**Selecting one of the crystals that contain cadmium by its effective electron mass**

The task is to find, among 11 crystals that contain cadmium, one with an effective electron mass of 0.32 mₑ ± 0.01 mₑ. Candidates are calculated one after another with PBE in SIESTA 5.4.2. Earlier calculations give the band gap for every candidate, as the following table shows.

| candidate | band gap (eV) |
|---|---|
| KCdCO3F (P-6m2) | 1.847 |
| MgZnCd2O4 (Pm) | 0.573 |
| Mg2Cd2SeS3 (P3m1) | 1.279 |
| InCdS2Br (C2/m) | 1.401 |
| Mg2Zn3CdO6 (R3) | 1.303 |
| Mg2Cd2HgTe5 (P3m1) | 0.636 |
| Be3CdSe2S2 (P3m1) | 2.240 |
| Mg2Cd2HgSe5 (P3m1) | 0.504 |
| Mg2Cd2HgS5 (P3m1) | 0.884 |
| MnCd4Te5 (Imm2) | 0.585 |
| Mg8ZnCdO10 (P2/m) | 2.710 |

In earlier results for crystals that contain cadmium, those with a larger band gap mostly also had a larger effective electron mass. This trend is used to decide which candidate to try next.

Candidate 1 is Mg2Zn3CdO6, giving 0.21 mₑ. The result lies below the target, which points to a larger band gap. The next candidate is Be3CdSe2S2, with 2.240 eV, and it gives 0.32 mₑ. The deviation is within the tolerance. The crystal sought has therefore been found after two runs.